A target longitudinal speed of sound among crystals that contain iridium

We seek a crystal among 13 crystals that contain iridium with a longitudinal speed of sound of 6.20 km/s, within 0.05 km/s. The longitudinal speed of sound is computed for one candidate at a time. The calculations use SevenNet-l3i5 in SevenNet.

We already know the mean atomic mass of every candidate. The table lists these values.

\begin{tabular}{lrr}
\hline
candidate & structure & mean atomic mass (u) \\
\hline
IrRu11 & Pmm2 & 108.7 \\
GaIrO4 & I4\_1md & 54.3 \\
NiPd2IrSi4 & Pm & 72.0 \\
InIrO4 & I4\_1md & 61.8 \\
Ni4Ir5 & I4/mmm & 132.9 \\
AgIrRu2 & C2/m & 125.6 \\
CuAgIrRu & P4mm & 116.2 \\
Pd3Ir & Cu3Au type & 127.9 \\
TiIrRu2Si4 & Pm & 69.3 \\
Mn9AgIr2N3 & P-3m1 & 68.6 \\
Ni3IrSi4 & Pm & 60.1 \\
HfNiIrSi2 & Cccm & 97.1 \\
FeCo12Ir & R-3 & 68.2 \\
\hline
\end{tabular}

We limit the rule to crystals that contain iridium. For these, earlier results show that a higher mean atomic mass mostly means a lower longitudinal speed of sound. The next candidate is chosen accordingly.

The first calculation is for InIrO4. It yields 5.59 km/s. The value is too low. We choose GaIrO4, whose mean atomic mass is lower, at 54.3 u. It returns 6.18 km/s. That is the crystal we wanted. The search took two runs.